Which of 14 lead-doped crystals has a change in volume per atom of 2.1 %, within 0.2 %? We calculate the change in volume per atom for one candidate at a time with MACE-MPA-0 in MACE 0.3.16. Known values of the distance to the site's neighbours from earlier calculations are given for all candidates in the table below.

```
candidate   crystal structure                      defect  mean distance to neighbours (Å)
Pt2Bi3Sb                  R-3  Pb-doped, cell of 24 atoms                             2.94
AlGaIn2O6               P-6m2  Pb-doped, cell of 30 atoms                             2.30
InAlN2                    R3m  Pb-doped, cell of 28 atoms                             2.29
Nb6AlSiC4               P-6m2  Pb-doped, cell of 48 atoms                             3.05
GaAgSe2                 I-42d  Pb-doped, cell of 32 atoms                             2.95
SrTiO3       cubic perovskite  Pb-doped, cell of 35 atoms                             2.81
ScTaMo4                 F-43m  Pb-doped, cell of 24 atoms                             3.18
BN                zinc blende  Pb-doped, cell of 54 atoms                             1.94
MnBi2Se4                 C2/m  Pb-doped, cell of 28 atoms                             3.20
Sc3TiN4                 Pm-3m  Pb-doped, cell of 32 atoms                             2.45
AlGaO3                    R32  Pb-doped, cell of 40 atoms                             2.19
Ga3AlN4                    Pm  Pb-doped, cell of 32 atoms                             2.21
Al3Ga3AsP5                 P1  Pb-doped, cell of 36 atoms                             2.66
LiHg                CsCl type  Pb-doped, cell of 32 atoms                             2.95
```

For lead-doped crystals, earlier results link a larger distance to the site's neighbours to a smaller change in volume per atom in most cases. The choice of candidates follows this rule.

We start with Pb-doped InAlN2 and obtain a change in volume per atom of 4.5 %. Since the value is above the target, the next choice is Pb-doped SrTiO3, whose distance to the site's neighbours is larger at 2.81 Å. The result is 0.4 %. The last two results, joined by a straight line, point to a distance to the site's neighbours near 2.59 Å. Running Pb-doped Al3Ga3AsP5, whose distance to the site's neighbours of 2.66 Å is the nearest among those left, gives 2.0 %. The search ends with this crystal, which meets the target after three runs.